Calculations with PBE in CP2K 2026.2 are used to find at which share of Co replaced by Pt the density of Ti3Co3Si2Ge (P-62m) comes to 7.8 g/cm³, within 0.2 g/cm³. Runs could be performed at 0, 33.3, 66.7 and 100 % and at no other settings.

To begin with, a run at 0 % gives 6.2 g/cm³.

With the first run placed at the extreme end of the range and its result too low, the search could only move in one direction. 33.3 % was therefore tried next, giving 7.7 g/cm³. Since this is within the tolerance of the target value, the search was complete after two runs.